We want the strain along [111] under uniaxial stress at which Cd2Os2O7 (Fd-3m) has a volume per atom of 11.91 Å³, give or take 0.01 Å³. The runs below use PBEsol in VASP 6.6.1. You can't pick an arbitrary value here. Runs are possible only at -3, -2, -1 and 0 %.

I started at 0 %, which gives 12.01 Å³. The value so far is too high. Since stretching a crystal usually gives it more volume, the next setting to try is −1 %, and that gives 11.96 Å³. From the last two results, a straight line hits the target at roughly −2.0 %. The nearest setting, −2 %, gives 11.91 Å³. The result is within the tolerance around the target, which ends the search after three runs.